The target is a Debye temperature of 307.32 K, within 10.00 K, and the candidates are 12 crystals of space group Im-3m. Calculations with r2SCAN in the unnamed code are run for one of them at a time. From earlier calculations we already know the mean nearest-neighbour distance of every candidate. They are collected here.

| candidate | mean nearest-neighbour distance (Å) |
|---|---|
| Y4In3Cu | 3.2068 |
| Al4Rh3Ru | 2.5766 |
| Al4NiRu3 | 2.5591 |
| Th4AsP3 | 3.1027 |
| Li4Mg3Bi | 2.9752 |
| Sc4Al3Ru | 2.8820 |
| YSc3Cu4 | 2.8543 |
| Sc4AlRu3 | 2.8029 |
| Al3GaCo4 | 2.4492 |
| Al4RhRu3 | 2.5809 |
| Th4As3P | 3.1429 |
| La4MgZn3 | 3.2934 |

We are guided by earlier results for crystals of space group Im-3m, in which those with a larger mean nearest-neighbour distance mostly show a lower Debye temperature. For Sc4Al3Ru, the first candidate, the Debye temperature is 487.64 K. Since the value is too high, we pick a candidate with a larger mean nearest-neighbour distance. That is Y4In3Cu, at 3.2068 Å, which yields 256.02 K. From a linear estimate based on the last two results, the target lies at a mean nearest-neighbour distance of about 3.1349 Å. The nearest remaining candidate, Th4As3P with 3.1429 Å, gives 219.54 K. The result for Th4As3P moved away from the target, against the rule of thumb, so the mean nearest-neighbour distance is not all that counts. We continue with the search. We are below the target, so we move to a smaller mean nearest-neighbour distance and take Li4Mg3Bi (2.9752 Å). The result is 308.74 K. This is the crystal we were looking for, and the search ends here.